# Biaxial strain in the (001) plane and the mean nearest-neighbour distance of Pt6Si2Ge (Fmmm)

Calculations with PBEsol in GPAW show at which biaxial strain in the (001) plane the mean nearest-neighbour distance of Pt6Si2Ge (Fmmm) comes to 2.4999 Å, within 0.0020 Å. The available settings are -0.8, 0, +0.8 and +1.6 %. No others can be used.

The first run, at 0 %, gives 2.4783 Å. The value so far is too low. It is known that stretching a crystal usually moves its atoms apart. The next run therefore used +0.8 % and gave 2.4886 Å.

Drawing a straight line through the last two results gives about +1.68 %. The run at +1.6 %, the nearest setting, yields 2.4992 Å. The value falls within the tolerance. The search took three runs in all.